We search among 12 crystals of space group R3 for one whose band gap equals 3.942 eV to within 0.100 eV. Each candidate is calculated in turn, using LDA in VASP.

The volume per atom of every candidate is already known from earlier calculations, as the following table shows.

| candidate | volume per atom (Å³) |
|---|---|
| GaIn3O6 | 11.6 |
| Li2TaSbO6 | 10.2 |
| Zn4CdCuO6 | 11.9 |
| YAl5N6 | 11.2 |
| MgTiBi2O6 | 12.0 |
| AgAu3Sn4 | 20.9 |
| Ag2BiPO6 | 12.1 |
| Al5GaN6 | 10.4 |
| Zr3Si3N8 | 11.4 |
| SnPbBi2O6 | 15.1 |
| Si11Ge | 20.0 |
| ScIn3O6 | 12.2 |

In earlier results for crystals of space group R3, a larger volume per atom has mostly been accompanied by a smaller band gap. We use this trend to decide which of the candidates to examine.

1. Our first calculation is for Si11Ge, and it returns a band gap of 0.278 eV.
2. Because the last value is too low, the next candidate should have a smaller volume per atom. Al5GaN6, at 10.4 Å³, is chosen and yields 3.931 eV.

With that, the search is over, since this crystal matches the target within the tolerance after two runs.